Selecting a crystal from crystals of space group P-4m2 that contain arsenic by its minimum optical phonon frequency

Among 9 crystals of space group P-4m2 that contain arsenic, a crystal with a minimum optical phonon frequency of 40.8 cm⁻¹ is sought, with a tolerance of 2.0 cm⁻¹. Each candidate is calculated in turn, using r2SCAN in VASP. Earlier calculations provide the mean nearest-neighbour distance of the candidates. The following table summarises them.

| candidate | mean nearest-neighbour distance (Å) |
|---|---|
| AlGa2InAs4 | 2.484 |
| AlGaIn2As4 | 2.515 |
| Ga4AsP3 | 2.375 |
| B2SbAs | 2.149 |
| In4AsP3 | 2.572 |
| GaIn5As6 | 2.604 |
| Al5GaAs6 | 2.457 |
| AlSbAs2 | 2.551 |
| Al4AsP3 | 2.384 |

Among crystals of space group P-4m2 that contain arsenic, a larger mean nearest-neighbour distance mostly goes with a lower minimum optical phonon frequency, as earlier results show. The search uses this to choose the next candidate.

The first candidate, AlGaIn2As4, gives 53.8 cm⁻¹.

The result is above the target. The next candidate, In4AsP3, has a larger mean nearest-neighbour distance of 2.572 Å and gives 53.1 cm⁻¹.

Since the result is too high, GaIn5As6 is chosen next for its larger mean nearest-neighbour distance of 2.604 Å. It yields 40.5 cm⁻¹.

The result meets the target of 40.8 cm⁻¹ within the tolerance. This crystal is the one sought, and the search ends after three runs.